At which biaxial strain in its plane does the minimum direct gap of WMoS4 (single layer) come to 1.630 eV, within 0.010 eV? This is answered with calculations in FLEUR, using PBE. All structures had already been relaxed with LDA. This is a different method from the one used for the values. The only settings that can be computed are 0, +0.75, +1.5 and +2.25 %.

At +1.5 %, the first run gives 1.708 eV. This is too high. With one run, the right direction is unknown. The second run uses 0 %. Its result is 1.852 eV. Drawing a straight line through the last two results gives about +2.31 % for the target. The nearest setting available is +2.25 %. It yields 1.627 eV. The result lies within the tolerance. The search took three runs in total.